Target: a volume per atom of 10.689 Å³ for Al2InCuO4 (P-6m2), to within 0.008 Å³. Variable: strain along [11-20] under uniaxial stress. Calculations: PBEsol, VASP. Calculations are available only at -2.25, -1.5, -0.75 and 0 %.

At 0 %, the calculation yields 10.846 Å³.

It is known that stretching a crystal usually gives it more volume. As the value so far is too high, the search continued with -1.5 %. The result was 10.741 Å³.

By a linear estimate from the two latest runs, the target lies at about -2.24 %. The run is made at -2.25 %, the nearest possible setting, and gives 10.687 Å³.

The deviation from the target 10.689 Å³ is within the tolerance, so the search stops here.